Calculations with LDA in CP2K are used to find the share of Hg replaced by Cd at which the lattice parameter b of Hg5Te4S (Imm2) equals 22.4513 Å to within 0.0040 Å. Only 0, 20, 60, 80 and 100 % are available as settings for the runs.

Run 1 at 100 %: 22.3988 Å. With 80 %, the next run gives 22.4364 Å. This follows from the first run, which used the outermost setting and returned a value that was too low, so only one side of the range was left to search.

The change was in the right direction but too small, so 60 % is run next and gives 22.4533 Å. This agrees with the target within tolerance, which ends the search.